Which of 13 crystals of space group Amm2 that contain molybdenum has a bulk modulus of 137 GPa, within 5 GPa? The bulk modulus is calculated with PET-OMAD-S in UPET, one candidate at a time.

The candidates and their volumes per atom, as obtained in earlier calculations:

```
candidate     volume per atom (Å³)
WMoO5                       13.107
Nb2Ru3MoSi3                 14.217
V2Ru3MoSi3                  13.442
WMoSi2Ge2                   14.088
ScHfGa2Mo2                  17.081
Ti4NbW2MoSi8                14.554
IrMoO5                      12.937
Mo6BC3                      10.889
MoPN3                       13.257
Nb5MoN6                     10.333
WMoSi3Ge                    13.698
Ta2Ru3MoSi3                 14.162
Ti2Pd3MoGe3                 15.101
```

The volume per atom serves as a guide here, since earlier results for crystals of space group Amm2 that contain molybdenum show that a larger volume per atom mostly comes with a lower bulk modulus. The calculation for Ti4NbW2MoSi8, the first candidate, yields 171 GPa. The result is above the target. We move to a larger volume per atom and take Ti2Pd3MoGe3 (15.101 Å³), which gives 172 GPa. Ti2Pd3MoGe3 gives a result further from the target than its volume per atom would suggest. The volume per atom is not all that counts, and the search goes on. Since that is too high, ScHfGa2Mo2, with a larger volume per atom of 17.081 Å³, is next. Result: 137 GPa. This crystal matches the target value 137 GPa, so the search stops after three runs.